# Search over biaxial strain in the (0001) plane for a target density in YNi5 (P6/mmm)

Task: find the biaxial strain in the (0001) plane at which the density of YNi5 (P6/mmm) reaches 8.01 g/cm³, within 0.02 g/cm³. Calculations use PBEsol in Quantum ESPRESSO. The search is confined to 0, +1, +2 and +3 %, since runs are possible at these settings only.

The initial calculation is made at 0 % and returns 8.12 g/cm³. The result so far is too high, and stretching a crystal usually lowers its density. On that basis the search continues with +2 %, which returns 7.91 g/cm³. A straight line through the last two runs reaches the target at about +1.0 %. The nearest available setting, +1 %, gives 8.01 g/cm³. The search ends here, since the result is close enough to the target. Total: three runs.